Which of 11 crystals of three elements reaches a minimum direct gap of 2.9 eV, within 0.3 eV? Candidates are calculated one after another with GLLB-SC in GPAW 26.7.0. The calculations used structures previously relaxed with PBE. The candidates, with their known mean atomic mass:

```
candidate,structure,mean atomic mass (u)
GeSnSe2,R3m,87.3
Ga3AlN4,Pm,36.5
Hf2GeN4,P2_1/m,69.4
RbClO3,R3m,33.8
PbZrO3,cubic perovskite,69.3
HfSiO4,I4_1/amd,45.1
Ga2PbO4,Cc,58.7
GaBAs2,R3m,57.6
ZrHfSe4,P-4m2,97.6
CaZrO3,cubic perovskite,35.9
Zn4HgTe5,Imm2,110.0
```

In earlier results for crystals of three elements, the mean atomic mass and the minimum direct gap mostly move in opposite directions. A candidate with a higher mean atomic mass is therefore expected to have a smaller minimum direct gap.

Starting with CaZrO3, the calculated minimum direct gap is 6.7 eV. The result is above target. Next is PbZrO3, with a higher mean atomic mass of 69.3 u, giving 4.7 eV. From a straight line through the last two points, the target lies at a mean atomic mass of roughly 99.4 u. ZrHfSe4, with 97.6 u, comes closest and gives 1.1 eV. A straight line through the last two results puts the target at a mean atomic mass of about 83.5 u. Closest among those left is GeSnSe2 (87.3 u), which gives 0.6 eV. GeSnSe2 shifted the value the wrong way. Mean atomic mass does not account for everything here. To raise the value, Hf2GeN4 (mean atomic mass 69.4 u, so lower) is tried: 3.0 eV. With this result inside the tolerance, this crystal is the answer. The search ends.